Target: a band gap of 1.12 eV, within 0.08 eV. The candidates are 8 crystals of space group Pmm2. Their band gap is calculated one by one with HSE06 in the unnamed plane-wave code. The crystal structures were relaxed beforehand with PBE+D3(BJ).

The mean atomic mass needs no calculation here. The known values are listed below.

```
candidate  mean atomic mass (u)
B4AsN3                    20.02
ZrTiN2Cl2                 39.67
B4PN3                     14.53
B4SbN3                    25.88
AlB3Sb2P2                 45.61
W2MoSnS8                  69.90
Ti2BrN2Cl                 39.85
AlB3P2N2                  18.67
```

Among crystals of space group Pmm2, a higher mean atomic mass mostly goes with a smaller band gap. Earlier results show this. The choice of candidate follows from it.

The opening candidate is AlB3Sb2P2, with a result of 0.00 eV. The result is too low. Next comes B4SbN3, with a lower mean atomic mass of 25.88 u. Its value is 0.00 eV. The result is below the target. So a crystal with a lower mean atomic mass comes next: B4PN3, at 14.53 u. It yields 2.10 eV. Drawn straight through the last two results, the line meets the target near 19.83 u in mean atomic mass. B4AsN3 comes nearest of the rest, at 20.02 u. The value is 1.16 eV. It matches the target of 1.12 eV. The search stops after four runs.